### Setting the volume per atom of BaCu2S2 (I4/mmm) through the biaxial strain in the (001) plane

Calculations with PBEsol in VASP are used to find at which biaxial strain in the (001) plane the volume per atom of BaCu2S2 (I4/mmm) comes to 18.70 Å³, within 0.03 Å³. Calculations can be done at 0, +1, +2 and +3 % only.

First run: 0 %, giving 18.29 Å³. The value so far is too low. Since stretching a crystal usually gives it more volume, the next setting is +2 %. It gives 18.71 Å³. That is close enough to 18.70 Å³. No further runs are needed. For exactly 18.70 Å³, interpolation between runs gives a setting of about +1.95 %.